To find a crystal with a maximum zone-centre phonon frequency without LO shift of 350 cm⁻¹ within 20 cm⁻¹ among 11 crystals of two elements, candidates are calculated one after another with PBEsol in the unnamed plane-wave code.

Earlier calculations give the mean nearest-neighbour distance of each candidate, listed in the table below.

```
candidate  structure  mean nearest-neighbour distance (Å)
Ta2Se5          Cmmm                                 2.49
SnH         P4_2/mmc                                 2.13
TlBr       rock salt                                 3.28
Ni3Pd       P6_3/mmc                                 2.48
TaW             Cmmm                                 2.77
TiIr            Pmma                                 2.65
Ti5Ir3        P4/mmm                                 2.67
Ti6C5           C2/m                                 2.07
ZnS           P6_3mc                                 2.32
SrSi2           R-3m                                 2.70
MnCu2           Immm                                 2.53
```

The choice is guided by earlier results for crystals of two elements: in these, a larger mean nearest-neighbour distance mostly comes with a lower maximum zone-centre phonon frequency without LO shift.

For TiIr, the first candidate, the result is 267 cm⁻¹. Since the result falls short of the target, the next choice is MnCu2, whose mean nearest-neighbour distance of 2.53 Å is smaller. It yields 253 cm⁻¹. Against the rule of thumb, the value for MnCu2 is further from the target than before. The mean nearest-neighbour distance is therefore not all that counts, and further candidates follow. With the result below the target, the search moves to a smaller mean nearest-neighbour distance and takes Ni3Pd (2.48 Å), which gives 279 cm⁻¹. This is too low, so a crystal with a smaller mean nearest-neighbour distance is next: ZnS, with 2.32 Å. It gives 339 cm⁻¹. The search therefore ends here, with this crystal as the one sought.